### Searching crystals that contain tellurium for a target minimum direct gap

To find a crystal with a minimum direct gap of 3.212 eV within 0.090 eV among 10 crystals that contain tellurium, candidates are calculated one after another with DD-RSH-CAM in VASP 6.6.1. Geometries come from a separate, earlier relaxation with r2SCAN. Each candidate comes with a known mean atomic mass, listed here.

```
candidate      structure  mean atomic mass (u)
Al3CuAs2Te2        P-4m2                    69
MgTe            wurtzite                    76
BeTe         zinc blende                    68
CdTe         zinc blende                   120
Mg2TeSe             R-3m                    64
CsBiTe2             R-3m                   149
PbTe           rock salt                   167
SrCa2Te3           P-3m1                    92
ZnTe         zinc blende                    96
LiBiTe2             R-3m                   118
```

Within crystals that contain tellurium, those with a higher mean atomic mass have mostly shown a smaller minimum direct gap in earlier results, and the selection follows this rule.

Calculation starts with BeTe, whose minimum direct gap comes out at 4.719 eV.

The value is too high, which points to a higher mean atomic mass. The next candidate, LiBiTe2 at 118 u, gives 1.503 eV.

Following a straight line through the two latest results, the target lies at a mean atomic mass near 91 u, so SrCa2Te3 (92 u), the nearest remaining candidate, is tried and gives 3.680 eV.

A straight line through the last two results puts the target at a mean atomic mass of about 98 u. Of the remaining candidates, ZnTe comes nearest with 96 u and gives 2.413 eV.

At this point the search is closed without a result. Its guiding rule and the values obtained so far require mean atomic mass between 92 u and 96 u. The untried candidates all lie outside this window. The nearest computed value was SrCa2Te3's, at 3.680 eV.